Screening crystals of space group P-4m2 for a target Fermi velocity

Which of 8 crystals of space group P-4m2 has a Fermi velocity of 6.0 ×10⁵ m/s, within 0.1 ×10⁵ m/s? The Fermi velocity is calculated with LDA in Quantum ESPRESSO 7.5, one candidate at a time. The mean nearest-neighbour distance of each candidate, known from earlier calculations:

```
candidate  mean nearest-neighbour distance (Å)
MoSiC2                                   1.921
Tl2BiSb                                  2.876
Si2GeC                                   2.045
Al2AsN                                   2.065
Ge2SnC                                   2.197
Cu2NF                                    1.907
BeCuS2                                   2.103
BeSnS2                                   2.259
```

Guide for crystals of space group P-4m2, from earlier results: a larger mean nearest-neighbour distance mostly comes with a higher Fermi velocity.

1. MoSiC2 is run first and yields 3.8 ×10⁵ m/s.
2. That is too low, so a crystal with a larger mean nearest-neighbour distance is next: Tl2BiSb, at 2.876 Å. It gives 6.0 ×10⁵ m/s.

This is the crystal the search was for, and no further candidate is checked.